This section looks for the pressure at which the change in volume per atom of NiCu7 (Cmmm) comes to −8.2 % (to within 0.3 %). The calculations use PBE in GPAW 26.7.0. A run may be requested at 4, 8, 12 and 16 GPa, but not at any other setting.

The first run, at 12 GPa, gives −6.7 %. That is too high, and one run does not show which way to go, so a second run is made at 8 GPa. It gives −4.7 %.

Drawing a straight line through the last two results, we expect the target at about 15.0 GPa. The nearest setting we can use is 16 GPa. It gives −8.4 %. The result falls within the tolerance, so no further runs are needed. In all, three runs were made.